Search of crystals of space group Cm for a given band gap

LDA calculations in SIESTA, one candidate at a time, seek a band gap of 0.4 eV (within 0.1 eV) among 16 crystals of space group Cm. Structures had been relaxed with PBEsol before these calculations. The table gives the mean atomic mass, already known, for every candidate.

```
candidate    mean atomic mass (u)
Al2In3SbP4                  64.41
TaNbCN                      74.97
Zn2SeS                      60.45
Al2GaBAs4                   54.27
CuAgGeS3                    56.70
Ga2SiGeO7                   32.01
Mg2Al3GaO8                  23.38
In3Cu5O4                    60.52
YSc3Si6N8O6                 25.01
TiNi2Pt2Mo                 108.56
YSc3InN5                    40.86
Al2GaInN4                   36.82
Ga5SbAs2P2                  68.22
ZnCd2HgSe4                 100.83
Zn2Al3GaO8                  29.24
ZrTiCu2                     66.55
```

The choice is guided by earlier results for crystals of space group Cm: where the mean atomic mass is higher, the band gap is mostly smaller.

For TiNi2Pt2Mo, the first candidate, the band gap is 0.0 eV. Too low, hence a lower mean atomic mass. ZnCd2HgSe4, at 100.83 u, gives 0.0 eV. To bring the value up, TaNbCN with a lower mean atomic mass (74.97 u) is calculated next: 0.0 eV. Since the value is too low, the search moves to a lower mean atomic mass: ZrTiCu2 (66.55 u), giving 0.0 eV. This is too low, so a crystal with a lower mean atomic mass comes next: CuAgGeS3, with 56.70 u. It gives 0.0 eV. The result is too low, so Al2GaBAs4 follows, with a lower mean atomic mass of 54.27 u. It yields 0.3 eV. This crystal meets the target 0.4 eV within the tolerance and ends the search after six runs.